A crystal with the wanted substitution energy among niobium-doped crystals that contain vanadium

Target: a substitution energy of −0.163 eV, within 0.040 eV, for one of 10 niobium-doped crystals that contain vanadium. Calculations are done one at a time with PET-OMat-S in UPET.

Earlier calculations give the distance to the site's neighbours of each candidate:

| candidate | crystal structure | defect | mean distance to neighbours (Å) |
|---|---|---|---|
| Ta2VB6 | R-3m | Nb-doped, cell of 36 atoms | 2.444 |
| Ti2VCN2 | P-3m1 | Nb-doped, cell of 24 atoms | 2.158 |
| Ta2V3Mn | R-3m | Nb-doped, cell of 24 atoms | 2.567 |
| V2AlC | P6_3/mmc | Nb-doped, cell of 32 atoms | 2.135 |
| TaV4Cr | F-43m | Nb-doped, cell of 24 atoms | 2.938 |
| VPt3 | Cu3Au type | Nb-doped, cell of 32 atoms | 2.793 |
| TiVCN | R3m | Nb-doped, cell of 28 atoms | 2.174 |
| VWN2 | Pmm2 | Nb-doped, cell of 32 atoms | 2.185 |
| V2CoNiSi2 | P-4m2 | Nb-doped, cell of 24 atoms | 2.627 |
| ZrV2 | cubic Laves | Nb-doped, cell of 24 atoms | 3.037 |

Guide for the choice: in earlier results for niobium-doped crystals that contain vanadium, a larger distance to the site's neighbours mostly comes with a lower substitution energy.

For Nb-doped Ta2VB6, taken first, the substitution energy is 0.038 eV. The result is above target. Next comes Nb-doped Ta2V3Mn, whose distance to the site's neighbours is larger at 2.567 Å, and it gives 0.745 eV. Nb-doped Ta2V3Mn does not fit the trend and moves the value away from the target. The distance to the site's neighbours cannot be the whole story. To bring the value down, Nb-doped ZrV2 is chosen (distance to the site's neighbours 3.037 Å, larger). Result: −0.185 eV. That matches. Search done after three runs.